For CuAg2Sn (Pmm2), the transverse strain depends on the strain along [001] under uniaxial stress. The search seeks a transverse strain of 0.45 %, within 0.04 %. The calculations use SIESTA 5.4.2 with LDA. Runs can be made at -1, -0.5, +0.5 and +1 % only.

The first run, at -0.5 %, gives 0.21 %. The last result was too low. In general, a crystal that is stretched in one direction usually shrinks across it. This led to -1 % as the next setting, with a result of 0.43 %. The value is within the tolerance of the target, so the search stopped.